**A search over crystals that contain titanium for a set Young's modulus**

This example searches among 11 crystals that contain titanium. The goal is a Young's modulus of 256.81 GPa, within 5.00 GPa. Each run calculates one candidate with PET-OMAD-S in UPET.

Earlier calculations give the formation energy of each candidate. They are listed below.

```
candidate   structure  formation energy (eV/atom)
TiTa2Al8Mo       Imm2                     -0.2688
Ti3VCN           Imm2                     -1.0140
TiTaGe2          Pmm2                     -0.3699
TiMo4            Fmmm                     -0.0480
Ti2NbAl5       P4/mmm                     -0.3608
TiAlAgRu        F-43m                     -0.3454
TiNbMoSi6          P2                     -0.6310
TiAl4W           Amm2                     -0.2302
Ti2CuAu          P4mm                     -0.3314
TiVCN          P4/mmm                     -1.1269
TiSi2            Cmcm                     -0.6700
```

Among crystals that contain titanium, a higher formation energy mostly goes with a lower Young's modulus. This is known from earlier results, and it guides our choice. First we calculate Ti2NbAl5. This gives 174.68 GPa. We are too low. A crystal with a lower formation energy should help. TiSi2 has -0.6700 eV/atom and gives 238.40 GPa. Too low. We move to a lower formation energy and choose Ti3VCN (-1.0140 eV/atom). This gives 254.83 GPa. This is the crystal sought. We found it after three runs.